Among 10 films that contain manganese, we look for one whose net spin moment per atom equals 0.4 μB, within 0.1 μB, calculating one candidate after another with LDA in VASP. The crystal structures come from a prior relaxation with PBE.

For each candidate, earlier calculations supply the density of states near the Fermi level, shown in the table that follows.

| candidate | crystal structure | film | DOS within 0.2 eV of the Fermi level (states/eV per atom) |
|---|---|---|---|
| MnNiGe(11-20) | P6_3/mmc | 8.2 Å | 0.839 |
| Mg2MnAu(0001) | – | 8 Å, Mn at the surface | 0.528 |
| MnCuSb(100) | – | 8 Å, Mn at the surface | 0.882 |
| SrMnPbO4(001) | – | 12 Å, Pb at the surface | 0.172 |
| MnFeCoPt(110) | P4mm | 8.2 Å | 0.835 |
| MnFeTe2(10-10) | P-3m1 | 14.4 Å | 0.842 |
| CsMn2P2(101) | I4/mmm | 7.4 Å | 0.563 |
| MnGaGe(100) | P4/nmm | 9.9 Å | 0.530 |
| MnFe2CoNi2(001) | P2/m | 6.1 Å | 0.982 |
| MnGe(001) | P2_13 | 7.1 Å | 0.860 |

For films that contain manganese, earlier results indicate that the density of states near the Fermi level and the net spin moment per atom mostly rise together. The search therefore picks candidates by their density of states near the Fermi level. We start with MnFeCoPt(110), which gives 2.2 μB. The result lies above the target. We move to a lower density of states near the Fermi level and take SrMnPbO4(001) (0.172 states/eV per atom), which yields 0.4 μB. This crystal is the one the search looks for, so the search ends here.